The aim here is to find the pressure at which K2ScTlBr6 (Fm-3m) has a minimum direct gap of 2.56 eV, to within 0.07 eV. The runs were done with PBE in SIESTA. The geometries used here come from an earlier relaxation with PBEsol, not with the method that produced the tabulated values. Bear in mind that we can only look at 0, 2, 4 and 8 GPa, since those are the settings for which runs can be done here.

The search begins at 4 GPa, which gives 2.15 eV. This falls short of the target, but a single run cannot tell which way to go. A second run at 0 GPa gives 2.76 eV.

A straight-line estimate through the last two runs lands at about 1.3 GPa. Since 2 GPa is the nearest available setting, that was run next, giving 2.41 eV. Neither 0 GPa nor 2 GPa gives a result within the tolerance, although these two neighbours enclose the target of 2.56 eV. A straight line between their results reaches the target near 1.1 GPa. The best available setting is 2 GPa, which gives 2.41 eV.

The following table gathers the runs described above, listed in the sequence in which they were made.

```
pressure (GPa)  minimum direct gap (eV)
4                                  2.15
0                                  2.76
2                                  2.41
```